The question is this. At what strain along [100] under uniaxial stress does the band gap of NaLaScNbO6 (C2/m) reach 2.98 eV, within 0.01 eV? We answer it with PBEsol calculations in VASP 6.6.1. Only a fixed set of settings is allowed: 0, +1, +2 and +3 %.

The first run is at +2 %. It gives 3.00 eV. The result lies above the target, and one run gives no direction. So we also run at 0 %, which gives 3.06 eV. On a straight line through the last two results, the target lies at about +2.7 %. At +3 %, the nearest available setting, we get 2.98 eV. The target is met, so the search finishes.

Here are all the runs from this section, listed in the order they were made.

| strain (%) | band gap (eV) |
|---|---|
| 2 | 3.00 |
| 0 | 3.06 |
| 3 | 2.98 |